Which of 11 cadmium-doped crystals that contain gold has a substitution energy of 2.19 eV, within 0.08 eV? The substitution energy is calculated for one candidate at a time, with PET-OMat-S in UPET 0.3.1. For each candidate, earlier calculations provide the distance to the site's neighbours. These values are given in the table.

| candidate | crystal structure | defect | mean distance to neighbours (Å) |
|---|---|---|---|
| Cu3Au | Cu3Au type | Cd-doped, cell of 32 atoms | 2.688 |
| InAu2Bi | P-6m2 | Cd-doped, cell of 32 atoms | 2.963 |
| LuAl7Au3 | R-3c | Cd-doped, cell of 44 atoms | 2.698 |
| V3Au | Pm-3n | Cd-doped, cell of 32 atoms | 2.759 |
| InCu4Au3Sn4 | P4mm | Cd-doped, cell of 24 atoms | 2.927 |
| AlAuO2 | P6_3/mmc | Cd-doped, cell of 32 atoms | 2.184 |
| TiAu2 | I4/mmm | Cd-doped, cell of 27 atoms | 2.881 |
| MgAu2Sn2Pb | R3m | Cd-doped, cell of 24 atoms | 3.199 |
| Li2AuP | P6_3/mmc | Cd-doped, cell of 32 atoms | 2.888 |
| LiAuSn2 | P-3m1 | Cd-doped, cell of 36 atoms | 3.041 |
| K3Au3Sb2 | R-3m | Cd-doped, cell of 32 atoms | 2.800 |

We choose candidates using a trend in earlier results for cadmium-doped crystals that contain gold. In these, the substitution energy is mostly lower when the distance to the site's neighbours is larger. For Cd-doped TiAu2, the first candidate, the calculated substitution energy is 0.96 eV. Too low. A crystal with a smaller distance to the site's neighbours is next. Cd-doped LuAl7Au3 has 2.698 Å and gives 2.14 eV. This is the crystal we were looking for. No more candidates are needed.